# Picking one of the barium vacancies in crystals that contain oxygen by its defect formation energy

The aim is to find, among 10 barium vacancies in crystals that contain oxygen, one with a defect formation energy of 8.3 eV, to within 0.1 eV. Candidates are calculated one after another with SevenNet-l3i5, using SevenNet 0.13.0.

Earlier calculations give the following values of maximum shift of a host atom for the candidates.

| candidate | crystal structure | defect | max. shift of a host atom (Å) |
|---|---|---|---|
| Ba2HfNbO6 | P4/mmm | Ba vacancy, cell of 29 atoms | 0.109 |
| Ba2LaTaO6 | R-3 | Ba vacancy, cell of 29 atoms | 0.227 |
| BaO | rock salt | Ba vacancy, cell of 31 atoms | 0.200 |
| Ba2HfTiO6 | Amm2 | Ba vacancy, cell of 29 atoms | 0.090 |
| BaZrO3 | cubic perovskite | Ba vacancy, cell of 39 atoms | 0.127 |
| BaY2O4 | spinel | Ba vacancy, cell of 27 atoms | 0.067 |
| Ba2ScTaO6 | P4/mmm | Ba vacancy, cell of 29 atoms | 0.117 |
| Ba2SrTi3O9 | Pm | Ba vacancy (site 1 of 2), cell of 29 atoms | 0.146 |
| Ba3MgNb2O9 | P-3m1 | Ba vacancy (site 1 of 2), cell of 29 atoms | 0.089 |
| Ba2TaBiO6 | R-3 | Ba vacancy, cell of 39 atoms | 0.368 |

Among barium vacancies in crystals that contain oxygen, a larger maximum shift of a host atom has mostly gone with a lower defect formation energy in earlier results. The search uses this to pick candidates.

The search begins with the Ba vacancy in Ba2LaTaO6, whose defect formation energy is 7.4 eV.

The value falls short, so the next choice is the Ba vacancy in BaO, with a smaller maximum shift of a host atom of 0.200 Å. It comes out at 5.4 eV.

The result for the Ba vacancy in BaO moved away from the target, against the rule of thumb. So maximum shift of a host atom alone does not settle it, and the search goes on. Since the value lies below the target, we take the Ba vacancy in Ba3MgNb2O9, whose maximum shift of a host atom is smaller at 0.089 Å. Its result is 8.5 eV.

From the last two results, a straight line meets the target at a maximum shift of a host atom of roughly 0.096 Å. Among those left, the Ba vacancy in Ba2HfTiO6 is nearest with 0.090 Å, and its result is 8.3 eV.

Since this lies within the tolerance, the search ends with this crystal.